The question addressed here is which strain along [0001] under uniaxial stress gives MgGeN2 (R-3m) a volume per atom of 9.597 Å³, to within 0.010 Å³. Runs are carried out with PET-OMAD-S in UPET 0.3.1. Calculations can be run only at the following settings: -0.8, 0, +0.8 and +1.6 %.

The search begins at 0 %, where the value is 9.460 Å³.

The value so far is too low. Since stretching a crystal usually gives it more volume, the next setting lies on the side this indicates, and +1.6 % gives 9.592 Å³.

With this the target of 9.597 Å³ is met to within tolerance, and no further runs are needed.